Candidates among crystals of two elements for a required volume per atom

Which of 11 crystals of two elements has a volume per atom of 16.41 Å³, within 0.80 Å³? The volume per atom is calculated with PBEsol+SOC in VASP, one candidate at a time. Known values of the mean atomic mass are given for all candidates in the following table.

```
candidate           mean atomic mass (u)
CdS (wurtzite)                        72
MnO (rock salt)                       35
SnS2 (CdI2 type)                      61
TlBr (CsCl type)                     142
LiBr (rock salt)                      43
AgI (zinc blende)                    117
PbI2 (CdI2 type)                     154
SrTe (rock salt)                     108
GaP (zinc blende)                     50
ScGa3 (Cu3Au type)                    64
YCu (CsCl type)                       76
```

The choice is guided by earlier results for crystals of two elements, in which the volume per atom is mostly larger where the mean atomic mass is higher. A first calculation is made for YCu, giving 20.17 Å³. Since the result is too high, a lower mean atomic mass is required. The candidate ScGa3 (64 u) gives 16.56 Å³. The crystal looked for is thus identified, its result matching the target of 16.41 Å³.